Among 12 aluminium-doped crystals, one with a substitution energy of 0.78 eV is sought, within 0.10 eV. The substitution energy comes from PET-OMAD-S runs in UPET, one candidate after the other. From earlier calculations, the change in volume per atom is known for every candidate:

```
candidate   crystal structure                      defect  change in volume (%)
Mg4SiSnO8               F-43m  Al-doped, cell of 28 atoms                  0.07
SiGe4C5                    Cm  Al-doped, cell of 30 atoms                  0.16
TiTa2Si2               P4/mbm  Al-doped, cell of 30 atoms                  0.69
MgZnO2                   P3m1  Al-doped, cell of 36 atoms                 -0.06
CdSbS2Br                 C2/m  Al-doped, cell of 30 atoms                 -0.95
SnPb2S3                P2_1/m  Al-doped, cell of 24 atoms                 -2.46
ZrTi2PtSi4                 Pm  Al-doped, cell of 32 atoms                  0.59
Pb2SeS                   R-3m  Al-doped, cell of 28 atoms                 -2.44
ScRh3B                  Pm-3m  Al-doped, cell of 35 atoms                  3.55
PdSi                     Pnma  Al-doped, cell of 32 atoms                  0.22
Cd4Te3Se                   Pm  Al-doped, cell of 32 atoms                 -0.67
Si5SnC6                  P3m1  Al-doped, cell of 48 atoms                 -1.43
```

In earlier results for aluminium-doped crystals, change in volume per atom and substitution energy mostly rise together. A candidate with a larger change in volume per atom is therefore expected to have a higher substitution energy. First: Al-doped Cd4Te3Se. Result: 0.14 eV. Below the target. Al-doped Mg4SiSnO8 has a larger change in volume per atom, 0.07 %, and gives 0.72 eV. A match. Search finished after two runs.